At which biaxial strain in the (001) plane does the mean nearest-neighbour distance of Na2CoSnO4 (C2/m) come to 2.1877 Å, within 0.0005 Å? This is determined from PBE calculations carried out in the unnamed plane-wave code. Only the settings -2, -1, 0, +1 and +2 % are accessible to the calculations.

The initial run is made at −1 % and yields 2.1804 Å. The current value is too low. It is known that stretching a crystal usually moves its atoms apart. The search therefore moves to +1 %, which yields 2.1890 Å. The target is enclosed by the runs at −1 % and +1 %. A run at 0 %, which lies between them, gives 2.1878 Å. The result is within the tolerance, so the search is complete after three runs. From interpolation between the calculated points, a value of exactly 2.1877 Å corresponds to about −0.01 %.